We look for the biaxial strain in the (0001) plane that gives C (R-3m) a mean nearest-neighbour distance of 1.408 Å, within 0.002 Å. Each run is a GFN1-xTB calculation in tblite. Runs were possible at a fixed set of settings only. These were -0.75, 0, +0.75 and +1.5 %.

A first calculation at +0.75 % gives 1.430 Å. The current value is too high. Here the physics helps, since stretching a crystal usually moves its atoms apart. The next setting is therefore 0 %. It gives 1.419 Å.

A linear estimate from the last two results points to about -0.75 %. We run the closest setting, -0.75 %, and get 1.408 Å. The target is reached at -0.75 %, where the result is 1.408 Å.